This search looks for a crystal with a volume per atom of 27.9 Å³, within 0.5 Å³, among 13 crystals that contain selenium. Each candidate is calculated separately with PBE as implemented in the unnamed plane-wave code. For each candidate, the mean atomic mass is known in advance. The values are as follows.

| candidate | mean atomic mass (u) |
|---|---|
| InSe (P6/mmm) | 96.90 |
| Zn2Se3 (R-3m) | 73.53 |
| TlSe2 (P6/mmm) | 120.77 |
| Zn2Se (P6/mmm) | 69.91 |
| NaWSe3 (Cmmm) | 88.75 |
| Nb2SnSe (P-4m2) | 95.87 |
| InHgSe (P4/mmm) | 131.46 |
| ZnBe2Se3 (I-4m2) | 53.39 |
| Ru2Se (rutile) | 93.70 |
| Ru2Se (P6/mmm) | 93.70 |
| MoSe (CsCl type) | 87.46 |
| Ti3Se (P-6m2) | 55.64 |
| Be4Se3 (P-43m) | 38.99 |

Earlier results for crystals that contain selenium show that those with a higher mean atomic mass mostly have a larger volume per atom. This guides the choice of candidates.

For the first candidate, Zn2Se, the volume per atom comes out as 19.5 Å³.

As the result lies below the target, InSe is chosen next for its higher mean atomic mass of 96.90 u. It yields 28.2 Å³.

The result agrees with the target of 27.9 Å³ within the tolerance, and this crystal is therefore the one that was sought.